Goal: find which of 10 crystals that contain molybdenum has a mean nearest-neighbour distance of 2.4212 Å, within 0.0060 Å. Candidates are calculated one at a time with PBE+D3(BJ) in GPAW 26.7.0.

The mean atomic mass of each candidate is already known:

| candidate | mean atomic mass (u) |
|---|---|
| Re2Mo2SeS7 (P3m1) | 72.3 |
| TiVWMoS8 (Pmm2) | 52.9 |
| MoS2 (P6_3/mmc) | 53.4 |
| W2Mo2Te3Se4S (Pm) | 107.5 |
| Ta2ReMoTe4S4 (Pm) | 106.9 |
| NbMo3Se8 (Pmm2) | 84.4 |
| ReMoS4 (Pmma) | 68.4 |
| WMo3Se2S6 (Pm) | 68.5 |
| ReMo2SeS5 (Cm) | 68.6 |
| TaWMo2S8 (P-6m2) | 67.8 |

The choice is guided by earlier results for crystals that contain molybdenum: there, a higher mean atomic mass mostly means a larger mean nearest-neighbour distance.

The first calculation, for TiVWMoS8, gives 2.3800 Å.

Too low. We move to a higher mean atomic mass and take TaWMo2S8 (67.8 u), which gives 2.4184 Å.

With the target, 2.4212 Å, met, this is the crystal sought. The search ends after two runs.